This search aimed to find the pressure that brings the lattice parameter c of Ta2NbC3 (P-3m1) to 7.744 Å, within 0.002 Å. All runs used PBE in VASP. The possible settings were 0, 1.5, 3 and 6 GPa, and runs were restricted to these.

Starting at 6 GPa, we obtained 7.711 Å. Because pressure usually shortens the lattice parameters and the last result was too low, the next setting followed directly: 3 GPa. Its run gave 7.734 Å.

Drawing a straight line through the last two results put the target near 1.7 GPa. The closest setting we could use was 1.5 GPa. It gave 7.745 Å. That result met the target of 7.744 Å, and no further runs were made.